## Tuning the density of Th5Sb3 (P6_3/mcm) through the pressure

Calculations with r2SCAN in VASP 6.6.1 are used to find the pressure at which the density of Th5Sb3 (P6_3/mcm) comes to 10.274 g/cm³, within 0.050 g/cm³. The available runs cover 0, 2, 4 and 8 GPa and nothing in between.

At 4 GPa, the first calculation yields 10.768 g/cm³.

It is known that pressure raises the density. With the current value too high, the search moves to 0 GPa and obtains 10.276 g/cm³.

With the target reached within the tolerance, no further runs are needed. In total the search took two runs.